Target: a maximum zone-centre phonon frequency without LO shift of 328.9 cm⁻¹, within 8.0 cm⁻¹, among 11 crystals that contain cobalt. Each candidate is calculated in turn using SevenNet-l3i5 in SevenNet.

The table gives the known mean atomic mass for every candidate.

```
candidate           mean atomic mass (u)
CoNi2Pd (P2/m)                        71
FeCo3Si4 (R3)                         43
Zn2Fe3Co3C2 (P4mm)                    50
Co2NiPt (Amm2)                        93
TiCo4Mo (P-6m2)                       63
CoNi2Rh (C2/m)                        70
Co2NiPdP2 (P-62m)                     57
Fe9CoPt2 (C2/m)                       79
Ti3CoSi8 (Pm-3m)                      36
MnCoPd3Pt3 (P-4m2)                   127
VCo2PdSi2 (P2_1/m)                    55
```

Earlier results for crystals that contain cobalt show that those with a higher mean atomic mass mostly have a lower maximum zone-centre phonon frequency without LO shift, which guides the choice.

First comes Zn2Fe3Co3C2. Its maximum zone-centre phonon frequency without LO shift is 723.9 cm⁻¹. The last result is too high, so a crystal with a higher mean atomic mass comes next: Co2NiPt, at 93 u. It gives 259.9 cm⁻¹. By a linear estimate, the target corresponds to a mean atomic mass of about 87 u. Of the remaining candidates, Fe9CoPt2 is closest at 79 u. Its result is 270.7 cm⁻¹. The last result is too low, so a crystal with a lower mean atomic mass comes next: CoNi2Rh, at 70 u. It gives 328.0 cm⁻¹. The search ends with CoNi2Rh: 328.0 cm⁻¹, within tolerance, after four runs.